The task is to find, among 12 crystals of space group P4_2/mmc, one with a formation energy of -0.90 eV/atom (within 0.10 eV/atom). Candidates are calculated one by one using MACE-MPA-0 in MACE 0.3.16.

We have the mean nearest-neighbour distance for all candidates from earlier calculations. They are listed here.

```
candidate   mean nearest-neighbour distance (Å)
BaSrHfNbO6                                2.236
SrTiSnPbO6                                2.157
MnPtSn                                    2.720
KSrZrNbO6                                 2.205
BaSrZrSnO6                                2.258
PtTe                                      2.642
BaSrZrTiO6                                2.183
MnPtBi                                    2.788
BaSrZrPbO6                                2.292
MnPtAs                                    2.624
BaSrHfTiO6                                2.183
MnPtSb                                    2.724
```

Among crystals of space group P4_2/mmc, a larger mean nearest-neighbour distance has mostly gone with a higher formation energy in earlier results. That guides the choice here.

For MnPtAs, the first candidate, the calculation gives -0.22 eV/atom.

Since the result is too high, we turn to BaSrZrSnO6, which has a smaller mean nearest-neighbour distance (2.258 Å). It gives -2.85 eV/atom.

That is too low, so next is a crystal with a larger mean nearest-neighbour distance. This is BaSrZrPbO6, at 2.292 Å, and it gives -2.58 eV/atom.

The window for the mean nearest-neighbour distance is 2.292 Å to 2.624 Å, based on the results so far and the rule guiding the search. Checked against the untried candidates, it comes up empty. The nearest value we found was -0.22 eV/atom, for MnPtAs. The search ends without a match.